**Adjusting biaxial strain in the (001) plane to set the density of NiPd3Pt4Si8 (Pm)**

The aim is to find the biaxial strain in the (001) plane at which the density of NiPd3Pt4Si8 (Pm) equals 9.556 g/cm³ to within 0.020 g/cm³. Calculations were performed with MACE-MPA-0 in MACE. Calculations are available only at 0, +1, +2 and +3 %.

The first run, at 0 %, gives 9.772 g/cm³.

Because stretching a crystal usually lowers its density and the present value is too high, setting +2 % was taken next. It gave 9.548 g/cm³. With this result inside the tolerance, the search is complete. It required two runs.